Using PBE in VASP, we calculate the effective electron mass of 14 crystals that contain tellurium one at a time until one reaches 0.37 mₑ, within 0.02 mₑ.

For each candidate, the table below lists the band gap obtained in earlier calculations.

```
candidate,band gap (eV)
SnPb3Te4 (P4/mmm),0.43
Ca2MgTeO6 (Fm-3m),2.58
LiAuTe (Fddd),1.25
Zn3Cd2TeSe4 (Imm2),0.47
Cd5Te4Se (R3m),0.34
LiGaTe2 (I-42d),1.59
MgCd2HgTe4 (Amm2),0.34
Mg3Zn3TeS5 (P3m1),0.47
Zn2Pb2TeS3 (P3m1),0.88
Zn2Cd2TeSe2S (Pmm2),0.56
Mg2Zn5Te6S (R3m),0.69
ZnCd3TeSe3 (R3m),0.50
Mg2Zn2TeSeS2 (P1),1.44
Na8TeSeO10 (P1),1.47
```

For crystals that contain tellurium, earlier results indicate that the effective electron mass is mostly larger where the band gap is larger. This relation helps in choosing which candidate to try.

The first candidate is SnPb3Te4, and its effective electron mass comes out as 0.13 mₑ.

As the value is too low, the next candidate should have a larger band gap. For LiAuTe, with 1.25 eV, the calculation gives 0.38 mₑ.

That crystal meets the target within the tolerance, so the search concludes here, having taken two runs.